**A crystal with a chosen transverse speed of sound among crystals of three elements**

The question is which of 11 crystals of three elements has a transverse speed of sound of 2.00 km/s, to within 0.04 km/s. We answer it with Stillinger-Weber calculations in LAMMPS 22 Jul 2025, one candidate at a time. The table below lists the mean atomic mass of each candidate, which is known beforehand.

```json
[
  {"candidate": "ZnCd3Te4", "structure": "Pm", "mean atomic mass (u)": 114.1},
  {"candidate": "Zn3TeS2", "structure": "P3m1", "mean atomic mass (u)": 64.6},
  {"candidate": "Zn5SeS4", "structure": "R3m", "mean atomic mass (u)": 53.4},
  {"candidate": "Hg7Te5S2", "structure": "Cm", "mean atomic mass (u)": 150.4},
  {"candidate": "Cd2SeS", "structure": "R3m", "mean atomic mass (u)": 84.0},
  {"candidate": "Cd3Te2Se", "structure": "Imm2", "mean atomic mass (u)": 111.9},
  {"candidate": "ZnCd2Te3", "structure": "C2", "mean atomic mass (u)": 112.2},
  {"candidate": "Hg3TeS2", "structure": "I-4m2", "mean atomic mass (u)": 132.2},
  {"candidate": "Hg2SeS", "structure": "R3m", "mean atomic mass (u)": 128.1},
  {"candidate": "Zn3HgSe4", "structure": "P-43m", "mean atomic mass (u)": 89.1},
  {"candidate": "HgCdTe2", "structure": "R3m", "mean atomic mass (u)": 142.1}
]
```

For crystals of three elements, earlier results link a higher mean atomic mass to a lower transverse speed of sound in most cases, which directs the search.

1. The first candidate, ZnCd3Te4, gives 1.87 km/s.
2. This is too low, so we turn to a crystal with a lower mean atomic mass: Cd3Te2Se, with 111.9 u, gives 1.98 km/s.

This crystal therefore matches the target of 2.00 km/s, and the search stops after two runs.